This search looks for the biaxial strain in the (001) plane that brings the volume per atom of Ti2N (rutile) to 12.22 Å³ within 0.02 Å³, using tblite with GFN1-xTB. Calculations are possible at -2.4, -1.6, -0.8 and 0 %, and at no other settings.

To begin, we calculate at -2.4 %. The result is 12.01 Å³. So far the value is too low, and stretching a crystal usually gives it more volume. That points to -1.6 % as the next setting, and it gives 12.11 Å³.

A straight line through the last two runs reaches the target at about -0.72 %. The nearest available setting is -0.8 %, which gives 12.21 Å³. This meets the target within the tolerance. The search took three runs in total.